At which pressure does the mean nearest-neighbour distance of ZrNbPb2O6 (P4/mmm) reach 2.2303 Å, within 0.0020 Å? Calculations with SevenNet-l3i5 in SevenNet answer this. The available settings are limited to 0, 4, 8 and 12 GPa.

The first run is at 8 GPa and gives 2.1969 Å.

So far the value is too low. It is known that pressure usually brings the atoms closer together. This points to 0 GPa as the next setting. The result is 2.2305 Å.

This meets the target of 2.2303 Å. The search took two runs.

Interpolated between the runs, the setting for exactly 2.2303 Å is about 0.05 GPa.